### Selection by effective hole mass from crystals of space group Cm

The task in this entry is to find, among 11 crystals of space group Cm, one whose effective hole mass is 2.0 mₑ within 0.1 mₑ. Each candidate is calculated separately with PBEsol in VASP 6.6.1. The following table collects the band gaps of the candidates, taken from earlier calculations.

```
candidate     band gap (eV)
Ta4Nb2O15              2.78
LiLu4CuAg2S8           1.76
Y3Ga3In2N8             1.13
Sc2AlGa3P3N3           1.30
ScInBN3                1.66
AlGaIn4P6              0.96
AlGa4InAs2P4           1.19
CsK3Se6                0.71
AlGa4As2P3             1.31
Cd7HgSe8               0.31
Ta2O5                  3.07
```

Among crystals of space group Cm, a larger band gap has mostly gone with a larger effective hole mass in earlier results. I let this guide which candidate to try. I start with CsK3Se6 and obtain 1.4 mₑ. Too low. I therefore pick AlGa4As2P3, whose band gap is larger at 1.31 eV, and obtain 0.2 mₑ. With AlGa4As2P3 the value moved the wrong way, which shows that band gap is not the only factor. I carry on. Since the result lies below the target, I choose a candidate with a larger band gap. It is Ta2O5 (3.07 eV), and the result is 2.3 mₑ. A straight line through the last two results puts the target at a band gap of about 2.82 eV. Of the candidates left, Ta4Nb2O15 comes nearest with 2.78 eV, and it gives 2.0 mₑ. This crystal meets the target of 2.0 mₑ, so the search ends here.